## Memo: which of the crystals of space group P4/mmm that contain cadmium meets the wanted mean nearest-neighbour distance

The question is which of 13 crystals of space group P4/mmm that contain cadmium has a mean nearest-neighbour distance of 3.02 Å, within 0.04 Å. I calculate the mean nearest-neighbour distance with PBE in VASP, one candidate at a time.

Known values of the mean atomic mass for all candidates:

```
candidate	mean atomic mass (u)
TiMnCd2O6	42
YCd4SbO4	72
Mg2CdPI2Cl	69
MnCd3	98
YCd4AsO4	68
Mg2CdSbCl3	56
CsCd4As3	101
BaCdO2	70
AlCdNi6C2	52
Cd3SnTe4	121
YCd4BiO4	81
MnCd2Cu	86
Cs2CdPbBr6	106
```

Earlier results for crystals of space group P4/mmm that contain cadmium show that those with a higher mean atomic mass mostly have a larger mean nearest-neighbour distance. I used this to guide the choice.

Starting with MnCd2Cu, I obtain a mean nearest-neighbour distance of 2.80 Å. That is too low, so the next candidate should have a higher mean atomic mass. I chose CsCd4As3, whose mean atomic mass is 101 u. It gives 2.91 Å. A straight line through the last two points gives a target mean atomic mass of roughly 116 u. Among those left, Cd3SnTe4 is closest at 121 u, and its result is 3.05 Å. The result meets the target value 3.02 Å, so this is the crystal I was looking for.